Finding a target formation energy among crystals of space group I-4m2

Among 10 crystals of space group I-4m2, which one has a formation energy of −2.531 eV/atom, within 0.100 eV/atom? I find out with PBEsol calculations in GPAW 26.7.0, one crystal at a time.

For each candidate, the mean nearest-neighbour distance is known from earlier work, and I collect the values in the following table.

```
candidate  mean nearest-neighbour distance (Å)
ZrHfO4                                   2.061
ZrHf2NbN4                                2.226
HfWO4                                    2.014
Si2Ge2SnC                                2.245
KMnAuS2                                  2.699
YTaO4                                    2.011
Ni3Pd3Sb2                                2.654
CaMnFeAs2                                2.496
GaGeBiSe4                                2.702
ZrHfSi2O8                                1.720
```

Among crystals of space group I-4m2, earlier results show that a larger mean nearest-neighbour distance mostly comes with a higher formation energy. So I use the mean nearest-neighbour distance to decide which candidate to try.

My first calculation is for CaMnFeAs2, which gives −0.536 eV/atom. Since the value is too high, I move to HfWO4, whose mean nearest-neighbour distance is smaller at 2.014 Å. The result is −2.516 eV/atom. That fits −2.531 eV/atom within the tolerance, and the search ends after two runs.